Using PBEsol in VASP 6.6.1, we look for the share of P replaced by As at which the maximum zone-centre vibration frequency of AlP (zinc blende) equals 383 cm⁻¹ to within 3 cm⁻¹. Keep in mind that calculations are available only at 0, 25, 50, 75 and 100 %, so the answer has to be one of these settings.

A first run at 50 % gives 413 cm⁻¹. Since the result lies above the target and a single run shows no trend, we add a run at 75 %. It gives 395 cm⁻¹.

A straight line through the last two runs reaches the target at about 92 %. The nearest available setting is 100 %, which gives 383 cm⁻¹. That is within the tolerance, which ends the search after three runs.